Screening of crystals that contain indium for a given minimum direct gap

Among 11 crystals that contain indium, we searched for one with a minimum direct gap of 0.74 eV to within 0.08 eV. Each candidate was calculated in turn with r2SCAN+D4 as implemented in the unnamed code.

The volume per atom of each candidate is known from earlier calculations and is listed below.

| candidate | structure | volume per atom (Å³) |
|---|---|---|
| Mg2AlInO5 | P6_3/mmc | 11.238 |
| GaInCu2O4 | P-6m2 | 12.153 |
| Al2In3P5 | I-4m2 | 23.311 |
| In3AsP2 | I-4m2 | 26.377 |
| Al2In3N5 | I-4m2 | 13.213 |
| In2S3 | R-3c | 22.080 |
| Al2In3As5 | I-4m2 | 25.840 |
| Mg2GaIn3O8 | R-3m | 12.087 |
| Al2In3Sb5 | I-4m2 | 32.440 |
| In2AsP | P3m1 | 26.820 |
| Be2InCuS4 | I-42m | 17.423 |

The search is guided by a trend seen in earlier results for crystals that contain indium. In these, a larger volume per atom is mostly accompanied by a smaller minimum direct gap. The first candidate was GaInCu2O4, with a minimum direct gap of 1.45 eV. The last result exceeded the target. We therefore moved to a larger volume per atom and calculated Be2InCuS4 (17.423 Å³), obtaining 2.11 eV. The value for Be2InCuS4 moved away from the target, which the rule of thumb did not predict. Other factors besides the volume per atom are involved. To lower the result, the next candidate needed a larger volume per atom. In2AsP, with 26.820 Å³, gave 0.56 eV. The last two results define a straight line that reaches the target at a volume per atom of about 25.729 Å³. The nearest remaining candidate, Al2In3As5 with 25.840 Å³, gave 0.91 eV. The value was too high. The next candidate, In3AsP2, has a larger volume per atom of 26.377 Å³, and it gave 0.74 eV. It is therefore the crystal that was looked for. The search required five runs.